The question here is which of 10 crystals of space group I4/mmm has a mean nearest-neighbour distance of 2.166 Å, within 0.030 Å. The mean nearest-neighbour distance is calculated one candidate at a time with PBEsol in GPAW 26.7.0.

Before the search starts, the mean atomic mass of each candidate is known. The values are given below.

```
candidate      mean atomic mass (u)
TlCu2Se2                         98
TaNiSi2                          74
LaAl4                            49
LaCo2B2                          56
K2PtH4                           40
TaIn2Ni                         117
Ca3H2I4                          70
Ba2IrO4                          76
Be12Co                           13
Cs2InAgBr2Cl4                    79
```

Earlier results for crystals of space group I4/mmm show that those with a higher mean atomic mass mostly also have a larger mean nearest-neighbour distance. This was used to guide the choice of candidates.

The first candidate is K2PtH4, and its mean nearest-neighbour distance comes out as 1.977 Å.

This is too low, so the next candidate has a higher mean atomic mass: LaCo2B2, with 56 u. It gives 2.187 Å.

With this value inside the tolerance, this crystal is the one that was looked for.